# Screening films that contain iodine for a target electron affinity

Using PBEsol in the unnamed code, candidates from 13 films that contain iodine are calculated one after another until one has an electron affinity of 5.120 eV, within 0.100 eV.

Known band gap of the candidates, from earlier calculations, is listed below.

| candidate | crystal structure | film | band gap (eV) |
|---|---|---|---|
| AgIO4(001) | I4_1/a | 5.8 Å | 0.21 |
| KInI2(010) | – | 12 Å, K at the surface | 1.32 |
| Li2HIO(001) | Pnma | 6.5 Å | 4.01 |
| SrCaSbI(110) | P4/mmm | 13.2 Å | 0.32 |
| PtI2(001) | P2_1/c | 6.8 Å | 0.35 |
| InI(010) | – | 12 Å, In at the surface | 1.30 |
| BaScIO2(100) | Cmcm | 12.1 Å | 1.69 |
| CuAgI2(11-20) | P3m1 | 6.5 Å | 1.93 |
| SrBiIO2(100) | Cmcm | 11.7 Å | 1.59 |
| Cs3Rb3IBr2Cl3(010) | Cmm2 | 8.7 Å | 3.86 |
| Cs3RbI2Br2(10-10) | R-3m | 7.4 Å | 2.96 |
| Cs2PtI2Br4(110) | – | 8 Å, I at the surface | 0.89 |
| Rb2SiI5Br(100) | I4mm | 11.8 Å | 0.36 |

Among films that contain iodine, a larger band gap has mostly gone with a smaller electron affinity in earlier results, and the choice follows this. The search starts with Cs3RbI2Br2(10-10), which gives 1.753 eV. That is too low, so a crystal with a smaller band gap is next: AgIO4(001), at 0.21 eV. It gives 6.777 eV. A linear estimate gives a band gap of about 1.12 eV. The closest remaining candidate is InI(010), at 1.30 eV, with 3.260 eV. Joining the last two results by a straight line points to a band gap of about 0.72 eV. Among the rest, Cs2PtI2Br4(110), at 0.89 eV, is closest. Its result is 4.755 eV. The last two results, on a straight line, call for a band gap near 0.79 eV. Rb2SiI5Br(100) comes closest with 0.36 eV and gives 5.208 eV. The result for Rb2SiI5Br(100), 5.208 eV, is within tolerance. In all, five runs.